Goal: find the biaxial strain in its plane at which the film height of InSe (single layer) reaches 5.272 Å, within 0.010 Å. Calculated with PBE in GPAW. Settings are limited to 0, +1.2, +2.4 and +4.8 %. Other values cannot be run.

At 0 % the value is 5.375 Å.

Too high at the first run, which sat at the edge of the settings. So we can only go one way. The next run uses +2.4 %. Result: 5.275 Å.

That is within the tolerance. We stop here.